## Searching crystals of space group P4mm that contain oxygen for a given elastic constant C33

The question is which of 9 crystals of space group P4mm that contain oxygen reaches an elastic constant C33 of 70.11 GPa, give or take 2.00 GPa. Each candidate gets its own PBEsol calculation in the unnamed code. Earlier calculations give us the formation energy for each candidate, listed here:

| candidate | formation energy (eV/atom) |
|---|---|
| Th2PIO2 | -2.59 |
| CaTi2PbO6 | -2.79 |
| VCdO3 | -1.75 |
| Th2AsIO2 | -2.58 |
| Th2BiIO2 | -2.42 |
| LaAg2BiSe2O2 | -1.34 |
| TiSnPb2O6 | -1.92 |
| Th2SbIO2 | -2.49 |
| ZrTiPb2O6 | -2.46 |

So to pick the next candidate, we lean on what earlier results show for crystals of space group P4mm that contain oxygen: those with a higher formation energy mostly have a higher elastic constant C33. First up is Th2AsIO2: 36.23 GPa. Since the result is below the target, we pick TiSnPb2O6 with its higher formation energy of -1.92 eV/atom. That gives 126.58 GPa. A linear estimate from the last two runs points to a formation energy of around -2.33 eV/atom. So next is Th2BiIO2, at -2.42 eV/atom, and the result is 68.97 GPa. That's within the tolerance of the target, so we have found our crystal.